## Finding a crystal with a target density among crystals of two elements

We screen 14 crystals of two elements for a density of 16.37 g/cm³, allowing 0.50 g/cm³, with sequential PBE calculations in VASP.

We list the known mean atomic mass of the candidates below.

| candidate | structure | mean atomic mass (u) |
|---|---|---|
| TaV3 | P6_3/mmc | 83.44 |
| TbW | CsCl type | 171.38 |
| RbTe4 | P-6c2 | 119.17 |
| Cd4Se | I4/mmm | 105.72 |
| CsCl | R3m | 84.18 |
| AuW | NiAs type | 190.41 |
| RbBa | WC type | 111.40 |
| W3Si | Fm-3m | 144.90 |
| BP | NiAs type | 20.89 |
| Na3Mo | Cu3Au type | 41.23 |
| Ca3Pb2 | Pm-3m | 106.93 |
| BiTe3 | P4mm | 147.94 |
| InSe2 | rutile | 90.92 |
| SiCl5 | F-43m | 34.22 |

For crystals of two elements, a higher mean atomic mass mostly goes with a higher density in earlier results. We use this trend to choose the next candidate.

For Na3Mo, the first candidate, the calculation gives 2.78 g/cm³.

A higher mean atomic mass should raise the result, so we calculate AuW, with 190.41 u, and find 16.16 g/cm³.

The crystal thus meets the target of 16.37 g/cm³, and no further candidate is needed.